Target: a volume per atom of 30.9 Å³ (tolerance 0.1 Å³) for In2SbP (R3m), adjusted through the biaxial strain in the (0001) plane. Method: PET-OMat-S, UPET 0.3.1. Calculations are available only at -2, -1, 0, +1 and +2 %.

Starting at 0 %, the calculation gives 31.4 Å³. The result is too high. The side of the next step is fixed by the fact that stretching a crystal usually gives it more volume, and the run at -1 % gave 30.9 Å³. With this result inside the tolerance, the search is complete. It required two runs.